We want to find the strain along [001] under uniaxial stress at which ZrTi3O8 (P2) has a minimum direct gap of 3.16 eV, allowing a tolerance of 0.01 eV. The calculations use r2SCAN in VASP. The calculations are restricted to the following settings: -1.6, -0.8, 0, +0.8 and +1.6 %.

The initial setting is +1.6 %, and it gives 3.11 eV. With the first run at the extreme setting and its value too low, there is no room to move outward. The search proceeds with 0 % and obtains 3.20 eV. From a straight line through the latest two values, the target falls at roughly +0.71 %. Running the nearest setting, +0.8 %, gives 3.15 eV. This is within the tolerance of the target, so the search ends here.

For reference, every run from the preceding steps is collected here in chronological order.

| strain (%) | minimum direct gap (eV) |
|---|---|
| 1.6 | 3.11 |
| 0 | 3.20 |
| 0.8 | 3.15 |